The task is to find, among 8 sheets that contain platinum, a crystal with an ionisation energy of 6.18 eV, within 0.03 eV. Each candidate is calculated in turn with rev-vdW-DF2 in CP2K. From earlier calculations we already know the mean nearest-neighbour distance of each candidate:

```
candidate                form  mean nearest-neighbour distance (Å)
HfPtS4               2 layers                               2.4374
PtSnSe4          single layer                               2.5833
PtSnSe3S             2 layers                               2.5277
PtSnSe2S2            2 layers                               2.4991
Pt3Te2Se4        single layer                               2.5752
PtSnS4               2 layers                               2.4475
PtS2       parallel, S over S                               2.4005
Pt3Se4S2         single layer                               2.4720
```

Earlier results for sheets that contain platinum show that those with a larger mean nearest-neighbour distance mostly have a lower ionisation energy. We use this to guide the choice.

1. For Pt3Te2Se4, the first candidate, we obtain 5.29 eV.
2. We need to go up, so we try a smaller mean nearest-neighbour distance: PtS2 at 2.4005 Å, which gives 6.16 eV.

That meets the target of 6.18 eV, and this crystal is the one we were after.